**Finding the share of Se replaced by Te that gives Ga2SeS (single layer) a chosen mean nearest-neighbour distance**

The question now is at which share of Se replaced by Te the mean nearest-neighbour distance of Ga2SeS (single layer) reaches 2.478 Å, to within 0.003 Å. I answer it with PBE calculations in GPAW. Keep in mind that the only settings I am able to compute are 0, 33.3, 66.7 and 100 %.

Starting at 0 %, I find 2.437 Å. My first run used a setting at one end of the range, and the value came out too low. That leaves settings on one side only, so I try 66.7 % next, which gives 2.478 Å. This is close enough to the target of 2.478 Å, and the search ends after two runs.